The aim is the biaxial strain in the (100) plane at which Ga2O3 (C2/m) has a strain normal to the plane of 2.932 %, to within 0.300 %. Calculations use PBEsol in VASP. Only the settings -2.4, -1.2, +1.2 and +2.4 % are available for calculation, and no values in between can be run.

Starting at +1.2 %, the result is -1.477 %.

It is known that a crystal that is stretched in a plane usually gets thinner across it. Because the current value is too low, the next run used -1.2 % and obtained 1.486 %.

A linear estimate puts the target at roughly -2.4 %, so the next run is at -2.4 %, the closest setting. It gives 2.981 %.

Since the result is within the tolerance, the search ends.